### Choosing biaxial strain in the (110) plane to set the volume per atom of Li (fcc)

At which biaxial strain in the (110) plane does the volume per atom of Li (fcc) reach 20.433 Å³, within 0.050 Å³? I answer this with SevenNet-l3i5 calculations in SevenNet. The settings I can compute are limited to 0, +1.2, +2.4 and +3.6 %.

The first run, at 0 %, gives 20.119 Å³.

My current result is too low, and stretching a crystal usually gives it more volume. I therefore chose +2.4 % and obtained 20.718 Å³.

From a straight line through the last two points, the target lies at roughly +1.3 %. I use +1.2 % and get 20.408 Å³.

It matches the target of 20.433 Å³ within the tolerance. Search complete.